The aim is to set the biaxial strain in the (001) plane so that W2Mo2Te5S3 (Pm) reaches a density of 8.42 g/cm³, to within 0.02 g/cm³. Calculations with rev-vdW-DF2 in VASP 6.6.1 are used for this. We can only run the calculations at -3.6, -2.4, -1.2 and 0 %.

At 0 %, the starting point, the value is 7.97 g/cm³. So far the value is too low. Since stretching a crystal usually lowers its density, the search moves to -2.4 %. The result is 8.26 g/cm³. On a straight line through the last two results, the target lies at about -3.7 %. At -3.6 %, the nearest available setting, we get 8.42 g/cm³. This is within the tolerance, so the search ends.